The aim is to find the share of Pd replaced by Ta at which Pd (fcc) has a density of states near the Fermi level of 1.36 states/eV per atom, to within 0.03 states/eV per atom. The runs use SCAN+rVV10 in VASP 6.6.1. Before these calculations, the structures were relaxed with r2SCAN. Only the settings 0, 1.85, 3.7 and 6.25 % are available, so the search is limited to these values.

At 0 %, the first result is 1.74 states/eV per atom.

The value from the first run, made at the extreme setting, is too high. With only one direction left, we take 1.85 % next. The result is 1.58 states/eV per atom.

Following a straight line through the two latest results, the target should lie near 4.4 %. The run at 3.7 %, the nearest setting, gives 1.36 states/eV per atom.

The result matches the target within the tolerance, so we stop here.